# Picking a crystal by its volume per atom from crystals that contain oxygen

The question is which of 14 crystals that contain oxygen has a volume per atom of 19.03 Å³, to within 0.40 Å³. To answer it, we calculate the volume per atom candidate by candidate, using PBEsol in VASP 6.6.1. The mean atomic mass is already known for every candidate. Here it is:

| candidate | mean atomic mass (u) |
|---|---|
| Ta2ZnO6 (P4_2/mnm) | 58.14 |
| Na3GaO3 (C2/m) | 26.67 |
| HfZnCu2O4 (P-3m1) | 54.37 |
| LaNbO4 (Pmn2_1) | 49.30 |
| KSrSiO3F (P-6m2) | 31.69 |
| MgZnCdO3 (C2/m) | 41.68 |
| Nd2TiZnO6 (P4/mmm) | 49.77 |
| WPbO5 (I4mm) | 67.29 |
| KTl2AsO4 (I-42m) | 73.35 |
| Cs2BiSbO4 (P1) | 82.57 |
| Li8TiO6 (R-3) | 13.29 |
| KLaHfPbO6 (F-43m) | 65.97 |
| YO (zinc blende) | 52.45 |
| Ba4CaO5 (I4/m) | 66.94 |

We can use a trend seen in earlier results for crystals that contain oxygen. Those with a higher mean atomic mass mostly have a larger volume per atom, which tells us where to look.

1. The first candidate is KSrSiO3F, which gives 18.06 Å³.
2. That is too low, so next we try a crystal with a higher mean atomic mass: MgZnCdO3, whose mean atomic mass is 41.68 u. It gives 10.81 Å³.
3. Here the rule of thumb fails, since MgZnCdO3 gives a value further from the target. The mean atomic mass is not all that matters, so we keep searching. Since the result is too low, the next candidate should have a higher mean atomic mass. We take Cs2BiSbO4 (82.57 u) and get 23.67 Å³.
4. The linear estimate from the last two results is a mean atomic mass of about 67.82 u. Among those left, WPbO5 is nearest at 67.29 u, and its result is 20.06 Å³.
5. Following a straight line through the two latest results, we want a mean atomic mass near 62.93 u. KLaHfPbO6, with 65.97 u, is the closest one left. It gives 14.23 Å³.
6. The value is below the target. We move to a higher mean atomic mass and pick Ba4CaO5, with 66.94 u, which gives 19.22 Å³.

This crystal meets the target of 19.03 Å³, so no more candidates need to be checked. In total the search took six runs.